Here the question is which crystal among 11 crystals that contain samarium reaches a maximum zone-centre phonon frequency without LO shift of 238 cm⁻¹, within 10 cm⁻¹. We calculate the maximum zone-centre phonon frequency without LO shift candidate by candidate with MACE-MPA-0 in MACE 0.3.16. The following table shows the bulk modulus for each candidate, as obtained in earlier calculations.

| candidate | bulk modulus (GPa) |
|---|---|
| SmNiPtSi2 (I4mm) | 116 |
| LaSmCuO4 (I4mm) | 130 |
| LaSm (R-3m) | 29 |
| PaBa2SmO6 (Fm-3m) | 117 |
| SmHfSi (I4/mmm) | 75 |
| SmTiSO2 (P4/mmm) | 148 |
| SmCuBiO4 (I4mm) | 99 |
| SmY (NiAs type) | 41 |
| SmAuSi (P4/nmm) | 84 |
| LaSmPt2Rh2 (Imm2) | 142 |
| SmGa2FeNi (I-4m2) | 74 |

We can guide the search with a trend seen in earlier results for crystals that contain samarium: where the bulk modulus is higher, the maximum zone-centre phonon frequency without LO shift is mostly higher as well.

As a first candidate we take SmTiSO2, which gives 419 cm⁻¹. Too high. A crystal with a lower bulk modulus should bring us closer, so we try SmNiPtSi2 with 116 GPa, which gives 321 cm⁻¹. From the last two results, a linear estimate gives a bulk modulus of roughly 89 GPa. Among the candidates left, SmAuSi is nearest with 84 GPa. The result is 244 cm⁻¹. That makes this crystal the one sought, and no further candidates need to be checked.